SrO2 (Cmcm): adjusting the biaxial strain in the (001) plane to reach a set minimum direct gap

The task in this exercise is to find the biaxial strain in the (001) plane that brings the minimum direct gap of SrO2 (Cmcm) to 3.400 eV, to within 0.010 eV, using r2SCAN+D3(BJ) as implemented in the unnamed code. Calculations are available only at the following settings: -1, 0, +1 and +2 %.

Starting at -1 %, the calculation yields 3.436 eV. Our first choice was an extreme setting, and it produced a value that is too high. Only one side of the range is left to search. Running 0 % gives 3.374 eV. Here the search ends without success. The results for -1 % and 0 %, two neighbouring settings, bracket the target of 3.400 eV, and neither is close enough. We report 0 % as the closest, with 3.374 eV. A straight line between the two would reach the target at about -0.4 %.